We want to find, among 12 crystals that contain ruthenium, one whose formation energy is −0.33 eV/atom to within 0.07 eV/atom. Each candidate is calculated in turn with MACE-MPA-0 in MACE 0.3.16. We start from the mean nearest-neighbour distance of each candidate, which earlier calculations provide, as shown in the following table.

```
candidate,mean nearest-neighbour distance (Å)
Ni2RuSi (Heusler),2.489
ZrRuSn2O6 (R3m),2.088
TiAlNiRu (P4mm),2.573
Ni3RuSi2Ge2 (Pm),2.357
TaNbCo2Ru2 (Imm2),2.565
Ru2P (antifluorite),2.407
Ba2RuPbO6 (C2/m),2.229
Ru4WMo3 (P-6m2),2.734
IrRuO4 (Cmmm),1.980
NiRhRu2 (P3m1),2.597
Pt5Ru2Si2Ge2 (P3m1),2.498
Ni2PtRuSi2Ge2 (Pm),2.397
```

Among crystals that contain ruthenium, a larger mean nearest-neighbour distance has mostly gone together with a higher formation energy in earlier results. We use this to choose the next candidate.

For TaNbCo2Ru2, the first candidate, the calculation yields −0.15 eV/atom. That is too high, so a crystal with a smaller mean nearest-neighbour distance is next: Ni2RuSi, whose mean nearest-neighbour distance is 2.489 Å. It gives −0.02 eV/atom. The result for Ni2RuSi moved away from the target, against the rule of thumb, so the mean nearest-neighbour distance is clearly not all that counts. The search continues. Because the result is too high, we choose Ru2P next, whose mean nearest-neighbour distance of 2.407 Å is smaller. Its value is −0.33 eV/atom. This crystal meets the tolerance, and the search closes after three runs.